At which biaxial strain in the (001) plane does the mean nearest-neighbour distance of NaFeSn2O6 (C2/c) come to 2.0191 Å, within 0.0009 Å? This is answered with calculations in VASP, using r2SCAN. The only settings that can be computed are -1.6, -0.8, 0, +0.8 and +1.6 %.

The search starts at +0.8 %. The result is 2.0231 Å. At this point the value is too high. The relevant fact is that stretching a crystal usually moves its atoms apart. This points to 0 % as the next setting. The run gives 2.0186 Å. This value is close enough to 2.0191 Å. The search ends after two runs. An interpolation between the runs puts exactly 2.0191 Å at about +0.089 %.